The question for ZnCl2 (R-3m) is this: at which pressure does its minimum optical phonon frequency come to 123 cm⁻¹, within 1 cm⁻¹? Calculations with PBE+D3(BJ) in VASP will tell us. The only settings at which we can run the calculation are 0, 0.5, 1 and 1.5 GPa.

The first run, at 0 GPa, gives 120 cm⁻¹. A value that is too low at an end of the range tells us which way to go, since settings exist on one side only. The next step is 1 GPa, and this run gives 126 cm⁻¹.

A linear estimate from the last two runs places the target near 0.50 GPa. The nearest setting we can use is 0.5 GPa, and there the calculation gives 123 cm⁻¹. That falls within the tolerance, so no further runs are needed, and the search is complete after three runs.